**The effective hole mass of crystals of four elements and the search for a target value**

The task is to find, among 15 crystals of four elements, a crystal with an effective hole mass of 1.072 mₑ within 0.100 mₑ. We calculate one candidate after another with LDA, using VASP 6.6.1. From earlier calculations, I already know the band gap of every candidate:

<table>
<tr><th>candidate</th><th>structure</th><th>band gap (eV)</th></tr>
<tr><td>GaInGeO4</td><td>R3m</td><td>0.76</td></tr>
<tr><td>AlB2PN2</td><td>I-4m2</td><td>0.84</td></tr>
<tr><td>ScGaInN3</td><td>C2/m</td><td>1.45</td></tr>
<tr><td>ZrGe2SnO6</td><td>R3m</td><td>2.28</td></tr>
<tr><td>Al2Ga2PN3</td><td>I-42m</td><td>0.68</td></tr>
<tr><td>Sr2CaZr3O9</td><td>Cmmm</td><td>3.25</td></tr>
<tr><td>AlInCu2O4</td><td>P2/m</td><td>1.26</td></tr>
<tr><td>V4WMoO16</td><td>C2</td><td>0.51</td></tr>
<tr><td>La2ScGaO6</td><td>R-3</td><td>4.38</td></tr>
<tr><td>AlIn4As2P3</td><td>R3m</td><td>0.42</td></tr>
<tr><td>Al5Sb2As2P</td><td>R3m</td><td>0.34</td></tr>
<tr><td>RbVCrO6</td><td>Imma</td><td>0.68</td></tr>
<tr><td>Sc2Ga2InN5</td><td>R-3m</td><td>0.88</td></tr>
<tr><td>Hf2GeSnO8</td><td>Pm</td><td>2.78</td></tr>
<tr><td>Y2Al3GaN6</td><td>P3m1</td><td>0.51</td></tr>
</table>

Earlier results show a trend for crystals of four elements. When their band gap is larger, their effective hole mass is mostly larger as well, so I let this guide the choice.

1. Our first calculation treats ZrGe2SnO6 and gives an effective hole mass of 1.920 mₑ.
2. Since the last value is too high, the next candidate is AlInCu2O4, with a smaller band gap of 1.26 eV. We obtain 1.090 mₑ.

The search stops here, after two runs, because this crystal meets the target closely enough.